## Matching a desired minimum direct gap across crystals of three elements

Calculations with the unnamed code at the rVV10 level were carried out candidate by candidate to find which of 9 crystals of three elements has a minimum direct gap of 1.23 eV within 0.08 eV. For each candidate, the table below gives the mean nearest-neighbour distance obtained in earlier calculations.

| candidate | mean nearest-neighbour distance (Å) |
|---|---|
| H8C9S (P2_1/c) | 1.1990 |
| H4C8N (P-1) | 1.1775 |
| H2C3S2 (P2_1/c) | 1.3166 |
| Sn4TeS7 (P3m1) | 2.6591 |
| H3C4S (P2_1/c) | 1.2052 |
| FeC5O5 (C2/c) | 1.2133 |
| H8SeC9 (P2_1/c) | 1.2077 |
| Ga8Se5S3 (P3m1) | 2.4561 |
| GeSnS3 (P2_1/c) | 2.3428 |

For crystals of three elements, earlier results indicate that the minimum direct gap is mostly smaller where the mean nearest-neighbour distance is larger. We use this to guide the choice.

Calculated first, H4C8N has a minimum direct gap of 1.44 eV. Being too high, this led us to a candidate with a larger mean nearest-neighbour distance, namely H2C3S2 (1.3166 Å), for which the calculation gives 1.22 eV. The search therefore ends with this crystal, which is the one that was sought.